Finding the pressure that gives SrSnO3 (Imma) a target volume per atom

The aim is to find the pressure at which SrSnO3 (Imma) has a volume per atom of 13.183 Å³, to within 0.040 Å³. Calculations use PBEsol in VASP. The choice of setting is limited to 0, 2.5, 5, 7.5 and 10 GPa.

We start at 2.5 GPa. The result is 13.085 Å³. So far the value is too low. We know that pressure lowers the volume per atom. The search therefore moves to 0 GPa and obtains 13.294 Å³. 0 GPa and 2.5 GPa are neighbours, and the target of 13.183 Å³ falls between their results. Neither is within the tolerance. No setting meets the target. The nearest result is 13.085 Å³, from 2.5 GPa. Linear interpolation puts the target at about 1.3 GPa.